### Selecting a candidate by minimum direct gap from crystals that contain germanium

To find which of 13 crystals that contain germanium reaches a minimum direct gap of 5.73 eV (within 0.20 eV), candidates were run one by one with GLLB-SC in GPAW. Structures used here had been relaxed beforehand with r2SCAN.

Each candidate's mean atomic mass is available beforehand, as listed here.

```
candidate          mean atomic mass (u)
Si2Ge (P3m1)                      42.93
Ge4Te2SeS (C2/m)                  82.09
Si3Ge3N8 (P31c)                   29.59
SiGeSn2Se4S4 (C2)                 65.19
Ge3Sn3N8 (R-3m)                   49.01
Mg2TiGeO6 (R3)                    26.51
CsGeCl3 (R3m)                     62.38
Si14GeSn (P-42m)                  36.53
Ge2SnTe3 (Immm)                  107.80
GeC (zinc blende)                 42.32
Ge2N2O (Cmc2_1)                   37.85
Ge2SiN4 (P2_1/m)                  32.77
Ba2GeO4 (I4/mmm)                  58.76
```

Guided by earlier results for crystals that contain germanium, where a higher mean atomic mass mostly came with a smaller minimum direct gap, the search picks candidates accordingly.

Ge2N2O was calculated first and gives 4.90 eV. Too low. Moving to a lower mean atomic mass, the next candidate is Si3Ge3N8 (29.59 u), which gives 5.61 eV. That matches the target of 5.73 eV, and the search ends after two runs.